### Selecting a crystal from crystals of space group F-43m by its phonon-limited hole mobility at 300 K

The task is to identify, among 8 crystals of space group F-43m, a crystal whose phonon-limited hole mobility at 300 K equals 56.3 cm²/(V s) within 3.0 cm²/(V s). Calculations are performed with r2SCAN in VASP for one candidate at a time. For the mobility, the bands were fitted to HSE06 in VASP, and the electron–phonon couplings come from a GGA in Quantum ESPRESSO.

The table below gives, for each candidate, the effective hole mass obtained in earlier calculations.

```
candidate,hole mass (mₑ)
LiZrAlPd,0.8
MgZrInIr,0.5
MgZrTlIr,0.5
ZrAl2Ru,0.5
LiTiAlPd,1.1
MgZrAlIr,0.6
TiAl2Ru,0.6
LiHfAlPd,0.6
```

Since earlier results for crystals of space group F-43m show a lower phonon-limited hole mobility at 300 K mostly accompanying a larger effective hole mass, this relation serves as a guide in the search. The search starts with MgZrTlIr, whose phonon-limited hole mobility at 300 K is calculated to be 137.8 cm²/(V s). The result is above the target, so we continue with LiZrAlPd, a candidate with a larger effective hole mass (0.8 mₑ), and obtain 77.4 cm²/(V s). This is too high, so the next candidate should have a larger effective hole mass. We choose LiTiAlPd, whose effective hole mass is 1.1 mₑ, and obtain 55.4 cm²/(V s). This lies within the tolerance around the target of 56.3 cm²/(V s), so this crystal is the one sought, found after three runs.